**Setting the volume per atom of Cs2PbCl6 (Fm-3m) by biaxial strain in the (001) plane**

At which biaxial strain in the (001) plane does the volume per atom of Cs2PbCl6 (Fm-3m) reach 31.8 Å³, within 0.1 Å³? PBEsol calculations in Quantum ESPRESSO 7.5 answer this. Only the settings -2.4, -1.2, 0, +1.2 and +2.4 % can be computed.

Run one, at 0 %: 31.4 Å³. The current value is too low, and stretching a crystal usually gives it more volume. This points to +1.2 % as the next setting. It gives 31.8 Å³. That result meets the target of 31.8 Å³ within the tolerance. The search stops after two runs.